The runs below search 9 crystals of space group P4/mmm that contain sulfur for one whose transverse speed of sound is 2.646 km/s, allowing 0.060 km/s either way. Each run covers one candidate and uses PET-OMat-S in UPET.

Listed below is the mean nearest-neighbour distance for each candidate, known from calculations carried out earlier.

```
candidate   mean nearest-neighbour distance (Å)
LaCrSO2                                   2.252
Sn2TeS                                    3.079
LaFeSO2                                   2.259
GePb3S4                                   2.845
Ge2TeS                                    2.882
Hg3SnTe2S2                                2.913
PrVSO2                                    2.249
Ge2SeS                                    2.781
Pb2TeS                                    3.156
```

Within crystals of space group P4/mmm that contain sulfur, previous results show an opposite trend between the two properties: as the mean nearest-neighbour distance increases, the transverse speed of sound mostly decreases. The next candidate is chosen with this in mind.

The first candidate is Hg3SnTe2S2, and its transverse speed of sound comes out as 1.379 km/s. Too low, so the next choice is LaFeSO2, whose mean nearest-neighbour distance is smaller (2.259 Å). The result is 3.101 km/s. To bring the result down, the search picks a crystal with a larger mean nearest-neighbour distance: Ge2SeS (2.781 Å). It gives 2.635 km/s. With this result the search is complete. It took three runs in total.